Calculations with PBEsol in the unnamed plane-wave code are used to find out at which strain along [100] under uniaxial stress the volume per atom of Pb3C (Pm) equals 28.08 Å³, within 0.02 Å³. Only the following settings are available for runs: -3.6, -2.4, -1.2 and 0 %.

The run at 0 % comes first and gives 28.45 Å³. At this stage the value is too high. Physics helps with the next step: stretching a crystal usually gives it more volume. We therefore choose -1.2 %, which gives 28.33 Å³. If the value changes linearly, the target lies at about -3.7 %. So we take -3.6 %, the nearest setting, and find 28.08 Å³. This result is close enough to the target of 28.08 Å³, and we stop here after three runs.